A screen of crystals that contain barium for a given band gap

We search among 16 crystals that contain barium for one with a band gap of 3.0 eV. A difference of 0.3 eV is allowed. Each candidate is calculated in turn with WC in Elk. Before these calculations, all structures had been relaxed with PBE.

The mean atomic mass is already known for every candidate. The table lists it.

```
candidate    structure  mean atomic mass (u)
BaZnNF          P4/nmm                  58.9
BaBrF           P4/nmm                  78.7
BaAg2Se2        I4/mmm                 102.2
BaCd3Te4         Pm-3m                 123.1
BaTiO3             R3m                  46.6
BaSrHf2O6       P4/mmm                  67.8
BaCa2F6           Immm                  36.8
Ba2TaBiO6          R-3                  76.1
BaCd3O4          Pm-3m                  67.3
Cs2BaHfS4        P-3m1                  88.7
Cs2BaZrS4        P-3m1                  77.8
BaSrZn2N2F2       P4mm                  52.7
BaF2          fluorite                  58.4
Ba2SnO4         I4/mmm                  65.3
BaSrCa4F12        C2/m                  34.1
BaHBr           P4/nmm                  72.7
```

We choose the next candidate with a rule from earlier results. For crystals that contain barium, the band gap is mostly smaller when the mean atomic mass is higher. We start with BaSrCa4F12. The result is 6.8 eV. The value is above the target. Next comes BaSrHf2O6, whose mean atomic mass is higher at 67.8 u. The result is 3.6 eV. A linear estimate through the two most recent results gives a mean atomic mass of about 74.1 u. Of the candidates still available, BaHBr lies nearest at 72.7 u, and its result is 3.1 eV. This crystal meets the target of 3.0 eV. The search ends after three runs.